The electron affinity of GaInS2 (single layer) depends on the strain along a shortest lattice vector under uniaxial stress. Target: 4.477 eV, tolerance 0.005 eV. Each run is a PBEsol calculation in GPAW with local orbitals. Geometry relaxation was done with a different method, PBE, before these calculations. The run grid is fixed at -0.5, 0, +0.5 and +1 %. Points between these settings cannot be run.

The first run is at 0 %. It gives 4.413 eV. The result falls short. A second setting is needed to see the slope. At +1 % we get 4.477 eV. This falls within the tolerance, and the search is done.